The goal is to find the strain along [001] under uniaxial stress at which the volume per atom for CaSn (Cmcm) comes to 29.285 Å³, within 0.030 Å³. I ran WC calculations in SIESTA 5.4.2 at several settings. We can only run at -2, -1, 0, +1 and +2 %, which means the closest match among those is the best we can report.

The first run, at 0 %, gives 29.561 Å³. The current value is too high, and stretching a crystal usually gives it more volume. That makes -1 % the sensible next step. It gave 29.417 Å³.

From the last two runs, a linear estimate gives about -1.9 %. The next run is at -2 %, the closest setting available, and it gives 29.268 Å³. Good enough, as it's inside the tolerance, and the search ends there.